Calculations with BLYP in the unnamed plane-wave code serve to find the volume per atom that brings the pressure of Ni (Pm-3m) to 12 GPa, to within 1 GPa. Calculations are available only at 12.2, 12.73, 13.791 and 14.852 Å³, so the answer must be chosen from these settings.

The first run, at 13.791 Å³, gives -4 GPa. The value so far is too low. Since a smaller volume means a higher pressure, the next run uses 12.2 Å³, which gives 12 GPa. The result is within the tolerance, which ends the search after two runs.